**Finding the pressure at which HfN (rock salt) reaches a chosen Drude plasma energy**

Calculations with PBEsol in the unnamed plane-wave code are used to find out which pressure brings the Drude plasma energy of HfN (rock salt) to 9.426 eV, to within 0.005 eV. Only a fixed set of settings is available for the runs, namely 0, 1.5, 3 and 4.5 GPa.

The first run, at 0 GPa, gives 9.319 eV. Since the first result was too low and it came from the setting at the very end of the range, the search had to move in the only direction left. This led to 1.5 GPa, which gave 9.354 eV. Following a straight line through the last two points, the target should be reached at about 4.6 GPa. At 4.5 GPa, the closest setting available, the result is 9.426 eV. This is within the tolerance of the target, so the search ends here.